### Biaxial strain in the (0001) plane required for a target minimum optical phonon frequency in Ti2AlCuO6 (R3)

This search finds the biaxial strain in the (0001) plane for which Ti2AlCuO6 (R3) reaches a minimum optical phonon frequency of 109 cm⁻¹, with a tolerance of 1 cm⁻¹. Runs use PBEsol in the unnamed plane-wave code. Calculations can be set up at -2.25, -1.5, -0.75 and 0 % and at no other settings.

A first calculation at 0 % yields 86 cm⁻¹. The opening run at the end of the available range fell short of the target. With one side excluded, -1.5 % is tried next. It gives 100 cm⁻¹.

The last two runs, joined by a straight line, meet the target at roughly -2.46 %. The next run is at -2.25 %: 109 cm⁻¹. The target is met within the tolerance, which ends the search.